Finding the biaxial strain in the (0001) plane that gives GaIn3S6 (R3) a chosen volume per atom

The task here is to find the biaxial strain in the (0001) plane that brings the volume per atom of GaIn3S6 (R3) to 22.018 Å³, with a tolerance of 0.080 Å³. The answer comes from calculations with r2SCAN using VASP. Calculations are available only at the following settings: -3, -1.5, 0, +1.5 and +3 %.

Our starting point is 0 %, which gives 21.225 Å³.

The value so far is too low. Since stretching a crystal usually gives it more volume, the next setting should lie on the side this indicates, so we try +3 %. It gives 21.997 Å³. The result lies within the tolerance, so no further runs are needed.